The aim is to find the share of Ge replaced by Si at which Pt3Ge2 (Cmcm) has a density of 14.200 g/cm³, to within 0.030 g/cm³. Each run uses PBE in VASP 6.6.1. No setting other than 0, 25, 50, 75 and 100 % is available for a run.

Run one is made at 100 % and gives 13.916 g/cm³. A value too low at the extreme setting leaves settings on one side only. Of these, 50 % comes next. Its result is 14.198 g/cm³. The target was 14.200 g/cm³. This result is within the tolerance, so no further run is needed.